### Finding a target lattice parameter c for ZnF2 (rutile) by varying the pressure

Here we search for the pressure that gives ZnF2 (rutile) a lattice parameter c of 3.1210 Å, with a tolerance of 0.0020 Å, by running MS2 calculations in VASP. Runs are available at 0, 3, 6, 9 and 12 GPa and at no other settings.

The first run, at 12 GPa, gives 3.0947 Å. The result is too low, and pressure usually shortens the lattice parameters. Following that, we choose 6 GPa for the next run and obtain 3.1138 Å. The straight line through our last two points crosses the target near 3.7 GPa. Running at 3 GPa, the closest setting, gives 3.1219 Å. This is within the tolerance of the target, so the search ends here after three runs.